Of 12 crystals of space group Pm that contain phosphorus, one is sought whose volume per atom comes to 22.02 Å³, within 0.40 Å³. Each candidate is calculated in turn with PET-OMat-S in UPET. For each candidate, the mean atomic mass is already available:

```json
[
  {"candidate": "In3AsP2", "mean atomic mass (u)": 80},
  {"candidate": "AlGaIn8As8P2", "mean atomic mass (u)": 84},
  {"candidate": "Al8As5P3", "mean atomic mass (u)": 43},
  {"candidate": "AlInAsP", "mean atomic mass (u)": 62},
  {"candidate": "AlTlAsP", "mean atomic mass (u)": 84},
  {"candidate": "Ga10As4PN5", "mean atomic mass (u)": 55},
  {"candidate": "GaIn2SbAsP", "mean atomic mass (u)": 88},
  {"candidate": "SiGe5P8", "mean atomic mass (u)": 46},
  {"candidate": "Si3Ge3P8", "mean atomic mass (u)": 39},
  {"candidate": "AlGaPN", "mean atomic mass (u)": 35},
  {"candidate": "AlGaAsP", "mean atomic mass (u)": 51},
  {"candidate": "Al5Ga2InAs6P2", "mean atomic mass (u)": 56}
]
```

Among crystals of space group Pm that contain phosphorus, a higher mean atomic mass has mostly gone with a larger volume per atom in earlier results, and the search uses this as a guide. The search starts with AlGaIn8As8P2, which gives 27.79 Å³. To lower the result, a crystal with a lower mean atomic mass is taken: Al5Ga2InAs6P2 (56 u). Its result is 23.53 Å³. A linear estimate from the last two results points to a mean atomic mass of about 46 u. The closest remaining candidate is SiGe5P8, at 46 u, which gives 23.25 Å³. Too high, so the search moves to a lower mean atomic mass. The choice is Si3Ge3P8, with 39 u, which gives 21.92 Å³. Si3Ge3P8 meets the target with 21.92 Å³, after four runs.